Matching the elastic constant C33 to a target across crystals that contain calcium

Among 9 crystals that contain calcium, which reaches an elastic constant C33 of 329.44 GPa to within 9.00 GPa? MACE calculations with MACE-MPA-0, one candidate at a time, will tell.

Previous calculations provide the formation energy for each candidate, shown in the table.

```json
[
  {"candidate": "CaPbP", "structure": "P-6m2", "formation energy (eV/atom)": -0.3182},
  {"candidate": "CaZnO2", "structure": "P3m1", "formation energy (eV/atom)": -2.1939},
  {"candidate": "CaAg4Sb2", "structure": "R-3m", "formation energy (eV/atom)": -0.2772},
  {"candidate": "CaZnPt3O8", "structure": "R3m", "formation energy (eV/atom)": -1.2063},
  {"candidate": "SrCaO2", "structure": "P-6m2", "formation energy (eV/atom)": -2.8506},
  {"candidate": "SrCaCl4", "structure": "R-3m", "formation energy (eV/atom)": -2.5427},
  {"candidate": "CaZn2SbAs", "structure": "P3m1", "formation energy (eV/atom)": -0.5397},
  {"candidate": "Ca2TaAlO6", "structure": "P4/mmm", "formation energy (eV/atom)": -3.1512},
  {"candidate": "CaEuTi2O6", "structure": "P4/mmm", "formation energy (eV/atom)": -3.2599}
]
```

In earlier results for crystals that contain calcium, formation energies and elastic constants C33 mostly move in opposite directions: a higher formation energy, a lower elastic constant C33. The selection follows this trend.

1. The first candidate is CaAg4Sb2, with an elastic constant C33 of 69.65 GPa.
2. Below the target. Next is CaEuTi2O6, whose formation energy is lower at -3.2599 eV/atom, with a result of 325.27 GPa.

This crystal is the one sought, and the search ends here.